It was to be found which of 14 crystals that contain tellurium reaches a volume per atom of 23.051 Å³, within 0.400 Å³. For this, the candidates were calculated one at a time with r2SCAN, using VASP.

For each candidate, the mean atomic mass, which was known beforehand, is given in the following table.

| candidate | mean atomic mass (u) |
|---|---|
| CaGa2Te4 (Cccm) | 98.56 |
| Ag2HgSiTe3O (Cm) | 105.40 |
| Mg5ZnTeSe3S2 (Pm) | 51.29 |
| Mg2TeS (R3m) | 52.07 |
| LaTaTe4 (Cmc2_1) | 138.38 |
| ZnCdTe2 (I-42d) | 108.25 |
| Y2TeO2 (I4/mmm) | 67.48 |
| HfSnTe4 (Imma) | 134.60 |
| ZnCd2Te3 (Pm) | 112.17 |
| BiSbTe4 (C2/m) | 140.19 |
| Pb6Te5Se (P-3m1) | 163.35 |
| Sn2Pb3Te3Se2 (I4mm) | 139.98 |
| LaTeCl (P4/nmm) | 100.65 |
| Mg4Hg2Te4SeS (C2) | 93.32 |

In the search, use was made of earlier results for crystals that contain tellurium, which show that a larger volume per atom is mostly found together with a higher mean atomic mass. First, Sn2Pb3Te3Se2 was calculated, with a result of 31.941 Å³. Too high a result was obtained, and the next candidate, Y2TeO2, was picked for its lower mean atomic mass of 67.48 u. Its result is 19.197 Å³. By a linear estimate through the last two results, the target lies at a mean atomic mass of about 89.41 u. Among the remaining candidates, Mg4Hg2Te4SeS is closest, at 93.32 u, and gave 31.220 Å³. The search has been stopped without a match. From the results so far and the rule that guided the search, the wanted crystal should have a mean atomic mass between 67.48 u and 93.32 u, but none of the untried candidates falls in that range. The closest result was that of Y2TeO2, with 19.197 Å³.